Finding the biaxial strain in the (001) plane that gives Fe (bcc) a target density

For Fe (bcc), the density should come to 7.678 g/cm³, within 0.010 g/cm³. Calculations with MEAM in LAMMPS 22 Jul 2025 determine the biaxial strain in the (001) plane needed. Calculations are available only at the following settings: 0, +1, +2 and +3 %.

A first calculation at 0 % yields 7.898 g/cm³.

The value so far is too high. Since stretching a crystal usually lowers its density, the next run moves to +2 %, which gives 7.756 g/cm³.

The last two runs, joined by a straight line, point to about +3.1 %. The run at +3 %, the nearest setting, gives 7.684 g/cm³.

That falls within the tolerance, which ends the search. It took three runs in total.